Finding a wanted volume per atom among crystals of the NiAs type

My question here is which of 14 crystals of the NiAs type reaches a volume per atom of 11.8 Å³, with a tolerance of 0.6 Å³. I answered it by calculating candidates one after another with PET-MAD-S 1.6 in UPET. The candidates and their known mean atomic masses are as follows.

```
candidate  mean atomic mass (u)
ZnCu                       64.5
TcN                        55.5
NaCl                       29.2
InSn                      116.8
VC                         31.5
NiSb                       90.2
TiTe                       87.7
GaAs                       72.3
PtPb                      201.1
SnS                        75.4
AgSn                      113.3
AlN                        20.5
TiS                        40.0
TiSe                       63.4
```

Among crystals of the NiAs type, a higher mean atomic mass has mostly gone together with a larger volume per atom in earlier results, and I let this guide my choice. A first calculation, for TiTe, gives 21.4 Å³. Since the value exceeds the target, the next candidate should have a lower mean atomic mass. I chose AlN (20.5 u) and obtained 8.4 Å³. A linear estimate from the last two results places the target near a mean atomic mass of 38.1 u. The closest remaining candidate is TiS (40.0 u), which gives 14.9 Å³. The straight line through the previous two points meets the target at a mean atomic mass near 30.7 u. I chose VC, at 31.5 u, as the nearest remaining candidate and found 9.1 Å³. The search therefore ends without a match. Taken together with the rule I followed in choosing candidates, the results so far place the wanted crystal at a mean atomic mass between 31.5 u and 40.0 u, yet none of the candidates I have not tried falls in that interval. The nearest result came from VC, at 9.1 Å³.